Among 10 crystals of space group I4/mmm, one with a minimum direct gap of 4.355 eV, within 0.080 eV, was sought. Candidates were calculated one after another with G0W0@PBE in VASP. Structure relaxation had been done earlier with PBE. The candidates and their known mean atomic masses are listed below.

| candidate | mean atomic mass (u) |
|---|---|
| CaC2 | 21.37 |
| Sr2TiO4 | 41.01 |
| SrC2 | 37.21 |
| BaC2 | 53.78 |
| Sc2SO2 | 30.79 |
| Cd2SiO4 | 45.27 |
| Al2Os | 81.40 |
| Mg2SiO4 | 20.10 |
| Ba2HfO4 | 73.88 |
| SiPb2O4 | 72.35 |

Earlier data on crystals of space group I4/mmm linked a higher mean atomic mass with a smaller minimum direct gap in most cases. This relation, limited to crystals of space group I4/mmm, directed the search. First, Sr2TiO4 was calculated. Its minimum direct gap came out as 3.955 eV. The result lay below the target. The next candidate, SrC2, had a lower mean atomic mass (37.21 u) and gave 4.386 eV. SrC2 met the target with 4.386 eV, after two runs.